We are given 12 crystals of space group P6/mmm and wish to find one whose linear thermal expansion coefficient at 300 K lies within 0.60 ×10⁻⁶/K of 9.80 ×10⁻⁶/K. The linear thermal expansion coefficient at 300 K is computed for a single candidate at a time, with PBEsol in VASP. The table below gives the formation energy of each candidate, taken from earlier calculations.

```
candidate,formation energy (eV/atom)
Hf3TiB8,-1.086
YSc3B8,-0.800
CaCu5,-0.105
SrGa2,-0.520
MgB2,-0.140
CaPd5,-0.335
SrZn5,-0.205
SrPd5,-0.336
Mg3ScB8,-0.338
LaHg2,-0.592
BaPd5,-0.318
HfNb3B8,-0.867
```

Earlier results for crystals of space group P6/mmm show that those with a higher formation energy mostly have a larger linear thermal expansion coefficient at 300 K. We use this to guide the choice.

For the first candidate, BaPd5, we obtain a linear thermal expansion coefficient at 300 K of 11.09 ×10⁻⁶/K. Since the value is too high, we choose Mg3ScB8, with a lower formation energy of −0.338 eV/atom, and obtain 7.26 ×10⁻⁶/K. Since the value is too low, we choose CaPd5, with a higher formation energy of −0.335 eV/atom, and obtain 10.02 ×10⁻⁶/K. That matches the target of 9.80 ×10⁻⁶/K, so this crystal is the one sought.